Screening of crystals of space group I4/m for a target mean nearest-neighbour distance

Of 9 crystals of space group I4/m, one is sought whose mean nearest-neighbour distance comes to 2.1345 Å, within 0.0300 Å. Each candidate is calculated in turn with r2SCAN in the unnamed code. The mean atomic mass of each candidate is already known:

```
candidate  mean atomic mass (u)
Sr2TiRuO6                  42.0
Ag4TeSe5                   95.4
CrNi4                      57.4
Y4ScAs5                    77.5
Y4HfN5                     60.4
Sr2CdWO6                   56.7
TaPt4                     192.3
Ni4Mo                      66.1
CrPd4                      95.5
```

Earlier results for crystals of space group I4/m show that those with a higher mean atomic mass mostly have a larger mean nearest-neighbour distance. This guides the choice among the candidates.

1. For the first candidate, Sr2CdWO6, the mean nearest-neighbour distance comes out as 2.0821 Å.
2. To raise the result, a crystal with a higher mean atomic mass is taken: Ni4Mo (66.1 u). Its result is 2.5072 Å.
3. By a linear estimate, the target lies at a mean atomic mass of about 57.9 u. The next candidate is CrNi4, nearest at 57.4 u, with a result of 2.4383 Å.

No untried candidate has a mean atomic mass between 56.7 u and 57.4 u, the range in which the results and the search rule place the wanted crystal. The search therefore stops without a find. Of the crystals computed, Sr2CdWO6 came closest, at 2.0821 Å.